# Finding the strain along [110] under uniaxial stress that gives Mg2ZnPd (P4/mmm) the wanted maximum zone-centre phonon frequency without LO shift

Target for Mg2ZnPd (P4/mmm): a maximum zone-centre phonon frequency without LO shift of 284.21 cm⁻¹, within 0.70 cm⁻¹. I change the strain along [110] under uniaxial stress and calculate each setting with PBEsol in VASP. My runs have to be done at one of -3, -2, -1 and 0 %.

Starting at 0 %, I get 297.28 cm⁻¹. My starting point was already at the end of the range, and the result there was too high. That leaves only one direction to go, so the next run was -2 %, which gave 292.23 cm⁻¹.

Closer, but not there yet. Going further in the same direction, -3 % gives 283.96 cm⁻¹. Close enough to 284.21 cm⁻¹. Search done. I estimate by interpolation that exactly 284.21 cm⁻¹ lies at about -2.97 %.

Here are all the runs described above, in the order I made them.

| strain (%) | max. phonon at Γ, no LO shift (cm⁻¹) |
|---|---|
| 0 | 297.28 |
| -2 | 292.23 |
| -3 | 283.96 |